Which of the crystals of three elements has the wanted effective electron mass

Among 11 crystals of three elements, we looked for one with an effective electron mass of 0.360 mₑ, allowing 0.030 mₑ, and evaluated the candidates one by one with PBEsol in SIESTA.

Earlier calculations give the band gap of each candidate, listed below.

| candidate | band gap (eV) |
|---|---|
| Al6P5N (P31m) | 1.42 |
| HfGeO4 (Fmmm) | 3.91 |
| Zr3GeO8 (C222) | 3.53 |
| K2PtI6 (P4/mnc) | 0.70 |
| Cd5Te4Se (I-4) | 0.68 |
| ZnSi2O5 (Cmcm) | 3.69 |
| YAlS3 (R32) | 1.61 |
| Ge3Pb2C5 (C2) | 1.26 |
| Li3PO4 (I-42m) | 5.81 |
| BaSeO4 (F-43m) | 2.94 |
| CdPbSe2 (R-3m) | 0.37 |

Earlier results for crystals of three elements show that those with a larger band gap mostly have a larger effective electron mass, which guides the choice among these candidates.

1. We started with Ge3Pb2C5, which gives 0.143 mₑ.
2. The result is under the target, so the next choice was YAlS3, with its larger band gap of 1.61 eV. It gives 0.652 mₑ.
3. A linear estimate from the last two results points to a band gap of about 1.41 eV. Among those left, Al6P5N (1.42 eV) is closest, with a result of 0.378 mₑ.

That is close enough to the target, 0.360 mₑ, and the search ends with this crystal after three runs.